**On finding a specified volume per atom among crystals that contain gallium**

The question is which of 12 crystals that contain gallium has a volume per atom of 10.89 Å³, within 0.70 Å³. The volume per atom is calculated for one candidate at a time with optB88-vdW in VASP. Known values of the mean atomic mass for the candidates are as follows.

| candidate | mean atomic mass (u) |
|---|---|
| AlGaSbAs (I2_12_12_1) | 73 |
| Ba3GaO (Pm-3m) | 100 |
| GaSb (zinc blende) | 96 |
| Li4AlGaRh2 (P-4m2) | 41 |
| Li2GaRh (F-43m) | 47 |
| GaAgTe2 (I-42d) | 108 |
| AlGaCu2O4 (P-3m1) | 36 |
| Ga2InAs2P (P3m1) | 73 |
| GaIr (R-3m) | 131 |
| Ga2SbAs (R3m) | 84 |
| NaGa2AgTe4 (I-4) | 98 |
| Ga2TeSe (Pm) | 87 |

Among crystals that contain gallium, a higher mean atomic mass has mostly gone with a larger volume per atom in earlier results, and the choice is made accordingly. Starting with Li4AlGaRh2, one obtains 13.36 Å³. Too high a result calls for a lower mean atomic mass. The candidate AlGaCu2O4, at 36 u, gives 10.71 Å³. The crystal thus meets the target of 10.89 Å³, and no further candidate is examined.